The task is to find the strain along [0001] under uniaxial stress that gives Zn2Hg2Te2SeS (P3m1) a mean nearest-neighbour distance of 2.5192 Å, to within 0.0010 Å. The mean nearest-neighbour distance is calculated with Stillinger-Weber in LAMMPS. The available runs are limited to -3, -1.5, 0, +1.5 and +3 %.

At 0 %, the calculation yields 2.5126 Å.

At this stage the value is too low. Because stretching a crystal usually moves its atoms apart, the search moves to +3 %. The result is 2.5265 Å.

By a linear estimate, the target lies at about +1.4 %. The closest setting we can use is +1.5 %, which gives 2.5192 Å.

This value is close enough to the target of 2.5192 Å. No further run is needed.